I sought, among 9 crystals that contain aluminium, a crystal with an effective electron mass of 0.29 mₑ within 0.02 mₑ. The effective electron mass was computed with PBE+D3(BJ) in CP2K, one candidate at a time. The crystal structures used here had previously been relaxed with r2SCAN.

The table below gives the minimum direct gap for each candidate, as obtained in earlier calculations.

```
candidate  structure  minimum direct gap (eV)
MgAlInO4        Imma                      2.7
Rb2NaAlF6      Fm-3m                      7.3
Al2Ga3Sb5         C2                      0.6
Al2B3Sb5          C2                      1.3
Al2In3Sb5         C2                      0.4
Cs2NaAlF6      Fm-3m                      7.1
K2NaAlF6       Fm-3m                      7.3
Al3SbAs2       I-4m2                      1.2
AlGa4As5         R3m                      0.6
```

My choice is guided by earlier results for crystals that contain aluminium, in which those with a larger minimum direct gap mostly also show a larger effective electron mass.

A first calculation, for AlGa4As5, gives 0.04 mₑ.

Too low. The next choice is therefore MgAlInO4, with a larger minimum direct gap of 2.7 eV. Its result is 0.30 mₑ.

That matches the target of 0.29 mₑ, and the search among the crystals is complete.